A crystal with a target formation energy among crystals of four elements

A formation energy of −1.91 eV/atom, within 0.10 eV/atom, is the target. The 14 candidates are crystals of four elements, and each is calculated individually with LDA in VASP. The volume per atom of each candidate is known from earlier calculations. The following table lists these values.

| candidate | volume per atom (Å³) |
|---|---|
| Li2InFeO4 (I-4m2) | 9.305 |
| YSc6InN8 (Pm) | 11.490 |
| Zr2NiPtSi4 (Pm) | 15.614 |
| AlCoNiAs (Pmc2_1) | 12.507 |
| AlGa5Sb4As2 (C222) | 26.000 |
| RbNaPb2Cl6 (P4/mmm) | 33.458 |
| Ga2FeMoGe2 (P-4m2) | 15.173 |
| Mg2SiGeN4 (P2_1) | 10.954 |
| Ga3In2Bi2As3 (R3m) | 27.531 |
| NiCu3Ag2Sn2 (Pm) | 14.593 |
| ScGa2InO6 (R3) | 10.539 |
| CaPt3PbO8 (R3m) | 13.468 |
| SrCaTi2O6 (Fm-3m) | 11.293 |
| Sc2Ga2InN5 (R-3m) | 10.479 |

Earlier results for crystals of four elements point to a relation between volume per atom and formation energy. A larger volume per atom mostly comes with a higher formation energy. The search is guided by this relation.

1. The first calculation is for CaPt3PbO8. It yields a formation energy of −1.38 eV/atom.
2. Since the result is too high, Li2InFeO4 is chosen next for its smaller volume per atom of 9.305 Å³. It yields −1.88 eV/atom.

Li2InFeO4 gives −1.88 eV/atom, which meets the target. In total, two runs were needed.